We determine the pressure for which the lattice parameter a of RbZr2InO6 (I-42m) comes to 5.734 Å, within 0.007 Å, by a sequence of calculations with PBE in VASP. At settings other than 0, 2, 4 and 6 GPa, no runs could be done.

The calculation at 4 GPa serves as a starting point and gives 5.683 Å. The current result is too low, and pressure usually shortens the lattice parameters. This fixes the side on which the next setting is chosen. At 2 GPa the calculation gives 5.714 Å. Drawing a straight line through the two most recent results gives an estimate of about 0.7 GPa. At the nearest available setting, 0 GPa, the value is 5.747 Å. No available setting meets the tolerance. The target of 5.734 Å lies between the results for the neighbouring settings 0 GPa and 2 GPa, of which 0 GPa comes closer, at 5.747 Å. A straight line through the two results reaches the target near 0.8 GPa.